The question was which of 8 crystals of space group I-42m had a band gap of 1.8 eV, within 0.1 eV. We calculated the band gap one candidate at a time, with PBE+D3(BJ) in the unnamed plane-wave code. Each candidate had a volume per atom from previous calculations. These values are listed below.

```
candidate  volume per atom (Å³)
ZnCd3Se4                  23.44
ZrHf2SnO8                 11.37
ZrSn3O8                   11.61
Ge3SnS8                   22.87
GeSn3S8                   24.61
ZrHf3O8                   11.21
Zn3CdSe4                  22.23
MgBe3O4                    7.94
```

Earlier results for crystals of space group I-42m showed a pattern. Those with a larger volume per atom mostly had a smaller band gap. This guided the choice. First came ZrHf3O8. Its band gap was 4.5 eV. The result was above the target. We chose Ge3SnS8, whose volume per atom was larger at 22.87 Å³. It gave 0.9 eV. This was too low. We picked Zn3CdSe4, with a smaller volume per atom of 22.23 Å³. The result was 1.2 eV. The value fell short, so we moved to a smaller volume per atom. ZrSn3O8, at 11.61 Å³, gave 1.8 eV. The crystal matched the target. We stopped here.